Effective hole mass of Si3N4 (P31c) versus biaxial strain in the (0001) plane: search for a target value

The effective hole mass of Si3N4 (P31c) should reach 1.542 mₑ, within 0.006 mₑ. The biaxial strain in the (0001) plane needed for this is found by LDA calculations in CP2K. The crystal structures were relaxed beforehand with PBEsol. Runs can be made at -2.25, -1.5, -0.75 and 0 % and at no other settings.

We start at -1.5 % and obtain 1.511 mₑ.

The result falls short of the target, but one run cannot show the direction. A second run, at 0 %, yields 1.411 mₑ.

A straight line through the last two runs reaches the target at about -1.97 %. The nearest available setting, -2.25 %, gives 1.540 mₑ.

This satisfies the target within tolerance, and the search ends.